This section reports on a search for the share of F replaced by Cl at which CsF (rock salt) attains a mean nearest-neighbour distance of 3.2888 Å, with a tolerance of 0.0200 Å. All runs use PBEsol in VASP. The runs are restricted to 0, 25, 50, 75 and 100 %, and no other settings are available.

The initial run was made at 25 % and produced 3.1502 Å. To determine the direction of change, given that the value is too low, a second run was made at 50 %. It produced 3.2759 Å. This lies within the tolerance of the target, and the search is concluded after two runs.